At which biaxial strain in the (0001) plane does the in-plane stress of VPt4Ge (P-6m2) reach -7.3 GPa, within 1.0 GPa? I answer this with PBEsol calculations in Quantum ESPRESSO. I can only run the calculations at -2.4, -1.2, +1.2 and +2.4 %, so the answer must be picked from these settings.

I start at +1.2 % and get 4.8 GPa. The current result is too high. I use the fact that more stretching needs more tensile stress to choose the side, and run -1.2 %. The result is -5.2 GPa. I moved in the right direction but fell short, so the next run is at -2.4 %, further on. It gives -10.7 GPa. Neither -2.4 % nor -1.2 % gives a result within the tolerance, although they are neighbours and -7.3 GPa lies between their results. There is no setting in between to try. The closest is -1.2 %, at -5.2 GPa, and a straight line between the two results suggests about -1.7 %.